# A search of crystals of four elements for a target effective electron mass

We wish to identify which of 12 crystals of four elements comes within 0.020 mₑ of an effective electron mass of 0.211 mₑ. Each candidate is calculated separately in GPAW with TASK. It should be mentioned that the crystal structures were taken from an earlier relaxation with PBEsol. We start from earlier calculations, which provide the band gap of each candidate. The following table summarizes them.

```
candidate    structure  band gap (eV)
HfZn2SnO6           R3           4.36
In3CuP2Te2       P-4m2           0.77
ZnBeCdTe3         P3m1           2.49
MgZnGa4O8        F-43m           4.61
Be2GaCuS4        I-42m           2.75
Zr2HfSnO8        I-42m           5.21
NaCNO              R3m           7.37
Cd2HgSeS2         Imm2           1.53
HfSi2SnO8         Immm           4.32
SiGeSnN4    I2_12_12_1           2.76
MgZnCdTe3         P3m1           2.30
Cd2HgTe2Se       I-4m2           1.05
```

To choose among the candidates, we can draw on earlier results for crystals of four elements. In these, crystals with a larger band gap mostly have a larger effective electron mass.

1. For the first run we choose MgZnCdTe3, and obtain 0.172 mₑ.
2. The result falls short of the target. Following the rule of thumb, we move to a larger band gap and calculate ZnBeCdTe3, whose band gap is 2.49 eV. The result is 0.181 mₑ.
3. Because this is too low, the next run is for Be2GaCuS4, a crystal with a larger band gap (2.75 eV). It yields 0.476 mₑ.

At this point the search has no crystal to propose. With 0.211 mₑ as the goal, the results so far and the rule we followed indicate a band gap between 2.49 eV and 2.75 eV for the wanted crystal. None of the remaining candidates has a value in that range. For reference, the closest result was that of ZnBeCdTe3, at 0.181 mₑ.